To find the strain along [001] under uniaxial stress for which the minimum optical phonon frequency of NiSi (Pmmn) equals 193.85 cm⁻¹ within 0.70 cm⁻¹, we run a series of r2SCAN calculations in VASP 6.6.1. We can run calculations at -4.5, -3, -1.5 and 0 %, and at no other settings.

The search begins at 0 %, with a result of 183.67 cm⁻¹. Next came -3 %, which gave 194.04 cm⁻¹. It was chosen because the first run, made at the outermost setting, had produced a value that was too low, leaving only the settings on one side. With the result inside the tolerance around the target of 193.85 cm⁻¹, the search is complete. An interpolation between the runs places the exact value of 193.85 cm⁻¹ at roughly -2.95 %.